The task was to find, among 8 crystals of space group P-6m2, one whose elastic constant C33 was 68 GPa within 7 GPa. Candidates were calculated one at a time with SevenNet-l3i5+D3(BJ) in SevenNet. Each candidate's formation energy, taken from earlier calculations, is given in the table.

```
candidate,formation energy (eV/atom)
Sc2AlBiO6,-2.61
AlB5As6,0.61
GaInS2,-0.64
GaInSe2,-0.50
GaInTe2,-0.29
YAlN2,-1.14
WMoSe2S2,-0.79
In2SeS,-0.54
```

Among crystals of space group P-6m2, earlier results had shown that the elastic constant C33 was mostly lower where the formation energy was higher. We used this to pick candidates. The search began with GaInSe2, at 44 GPa. Since the result was too low, we chose WMoSe2S2, with a lower formation energy of -0.79 eV/atom. It gave 57 GPa. The linear estimate pointed to a formation energy of about -1.04 eV/atom. Among the remaining candidates, YAlN2 was nearest with -1.14 eV/atom, and it gave 247 GPa. The results from three runs and the search rule narrowed the formation energy of the wanted crystal to between -1.14 eV/atom and -0.79 eV/atom. No untried candidate fell inside those bounds, so the search ended without a find. The closest value obtained was 57 GPa, for WMoSe2S2.